## CaHf2PbO6 (P4/mmm): mean nearest-neighbour distance against pressure

At which pressure does the mean nearest-neighbour distance of CaHf2PbO6 (P4/mmm) come to 2.218 Å? The answer is found by calculations with PET-MAD-S 1.6 in UPET. A deviation of up to 0.001 Å is accepted. Only the settings 0, 1.5, 3 and 6 GPa are available for runs.

At 3 GPa, the first run gives 2.206 Å. The current value is too low. It is known that pressure usually brings the atoms closer together. The search therefore moves to 0 GPa, which gives 2.218 Å. The target of 2.218 Å is reached within the tolerance. The search stops after two runs.